We search among 12 crystals that contain sodium for one with a maximum zone-centre phonon frequency without LO shift of 581.7 cm⁻¹ within 10.0 cm⁻¹, computing one candidate at a time with PET-MAD-S 1.6+D3(BJ) in UPET.

Earlier calculations give the volume per atom for every candidate, as the following table shows.

```
candidate   structure  volume per atom (Å³)
NaPF4            R-3m                11.758
NaLiHfMoO6         R3                11.390
NaAsF4           R-3m                12.445
NaYF4            R-3m                13.606
NaIn2AgS4        C2/m                20.283
NaCoO2           R-3m                 9.156
K5NaS3          P-62m                30.983
NaSbF4           R-3m                13.927
NaBiF4           R-3m                14.688
CsNa2ScF6        I4/m                18.136
NaBrF          I4/mmm                18.810
CsNa2CuS2        P4mm                27.350
```

Among crystals that contain sodium, a larger volume per atom has mostly gone together with a lower maximum zone-centre phonon frequency without LO shift in earlier results, and the search makes use of this.

The first candidate is CsNa2CuS2, and its maximum zone-centre phonon frequency without LO shift comes out as 377.1 cm⁻¹. Since the result is too low, we go to a smaller volume per atom: NaBrF, at 18.810 Å³, gives 363.3 cm⁻¹. For NaBrF the value moves the wrong way. The volume per atom guides the search only in part, and we continue. To raise the result, we pick NaCoO2, whose volume per atom is smaller at 9.156 Å³. The calculation gives 583.2 cm⁻¹. With its value inside the tolerance around the target of 581.7 cm⁻¹, this crystal completes the search after three runs.